Dependence of the volume per atom of Li2Zn5Pt5 (Cmm2) on biaxial strain in the (001) plane

The aim was to find the biaxial strain in the (001) plane at which the volume per atom of Li2Zn5Pt5 (Cmm2) reached 16.21 Å³, within 0.02 Å³. This was determined by calculations with PBEsol in VASP. No settings other than -1.5, -1, -0.5 and 0 % could be used for the runs.

A first calculation was carried out at 0 % and gave 16.42 Å³.

The current value was too high, and because stretching a crystal usually gives it more volume, the search turned to the side this implied. At −1 % the result was 16.22 Å³.

This met the target of 16.21 Å³ within the tolerance, and no further runs were made.